The elastic constant C12 across crystals of space group I4_1md and the search for a chosen value

Which of 11 crystals of space group I4_1md reaches an elastic constant C12 of 185.67 GPa, within 9.00 GPa? To answer this, the elastic constant C12 is calculated with SevenNet-0 in SevenNet 0.13.0, one candidate after another. The table below gives the formation energy of the candidates, taken from earlier calculations.

```
candidate,formation energy (eV/atom)
TiMoB2,-0.885
TaAs,-0.476
CrMoB2,-0.575
NbAs,-0.610
MoAs,-0.158
WAs,0.061
YTaO4,-3.209
Al2TeS2,-0.922
FeMoB2,-0.480
LaAuSi,-0.847
NbP,-0.962
```

Earlier results for crystals of space group I4_1md show that those with a higher formation energy mostly have a higher elastic constant C12, and this trend guides the choice of candidates.

The first candidate is MoAs, and its elastic constant C12 is calculated to be 797.52 GPa. The result lies above the target, so the next candidate should have a lower formation energy. This is NbP, whose formation energy is -0.962 eV/atom, and it yields 158.60 GPa. A straight line through the last two results puts the target at a formation energy of about -0.928 eV/atom. Among the remaining candidates, Al2TeS2 comes nearest, with -0.922 eV/atom, and it gives 7.43 GPa. The outcome for Al2TeS2 goes against the rule of thumb, since it lies further from the target, and so the formation energy cannot be all that matters. The search carries on. With the value too low, the next choice is TaAs, which has a higher formation energy of -0.476 eV/atom and gives 181.38 GPa. The search therefore ends with this crystal, which matches the target of 185.67 GPa after four runs.